We look for the biaxial strain in the (0001) plane that brings the density of WMoSe2S2 (P-6m2) to 8.242 g/cm³ (tolerance 0.030 g/cm³), using GFN1-xTB in tblite. Runs are possible only at -4.5, -3, -1.5 and 0 %.

At 0 %, the first result is 7.628 g/cm³.

The value so far is too low. Since stretching a crystal usually lowers its density, the next run uses -1.5 %. It gives 7.833 g/cm³.

A straight line through the last two results puts the target at roughly -4.5 %. At -4.5 %, the nearest setting available, the value is 8.257 g/cm³.

The value falls within the tolerance. No further run is needed.